Target: density of ZnAl2O4 (spinel) equal to 4.886 g/cm³, within 0.010 g/cm³. The pressure needed is found from rigid-ion Morse calculations in LAMMPS 22 Jul 2025. Calculations can be carried out at 0, 3, 6 and 12 GPa and at no other settings.

Run 1, at 0 GPa: 4.665 g/cm³. Result so far: too low. It is known that pressure raises the density. Accordingly, 6 GPa was run next and gave 4.782 g/cm³. By a straight line through the two latest results, the target lies at about 11.3 GPa. The run at 12 GPa, nearest to it, gives 4.890 g/cm³. This is within the tolerance, and the search ends.